We want to find the biaxial strain in the (001) plane at which W3MoSe8 (Imm2) has a minimum direct gap of 1.53 eV, give or take 0.01 eV. To do so, we run calculations with GFN1-xTB in tblite. Before these calculations, each structure was relaxed with another method, PBE+D3(BJ). The calculations can only be carried out at a fixed set of settings, namely -1, -0.5, 0, +0.5 and +1 %.

At -0.5 %, the starting point, the result is 1.49 eV. Since the result lies below the target and one run says nothing about the trend, a second run follows at -1 %. The result is 1.46 eV. Drawing a straight line through the two most recent results points to about +0.17 %. We take the closest setting, 0 %, and get 1.51 eV. A linear estimate from the last two runs puts the target near +0.40 %. The nearest setting we can use is +0.5 %, and it yields 1.53 eV. The search ends at +0.5 %, where the result of 1.53 eV meets the target, after four runs.